The question considered here is the pressure at which AlIn6Sb4P3 (R3m) attains a lattice parameter a of 4.365 Å, with a tolerance of 0.002 Å. Calculations with PBEsol, carried out in VASP, are used to answer it. Calculations are available only at 0, 0.5, 1 and 1.5 GPa.

Starting at 0 GPa, the calculation gives 4.380 Å.

Because pressure usually shortens the lattice parameters, a value that is too high points to 0.5 GPa as the next setting. This run gives 4.366 Å.

This satisfies the tolerance. The search therefore ends, having required two runs in total.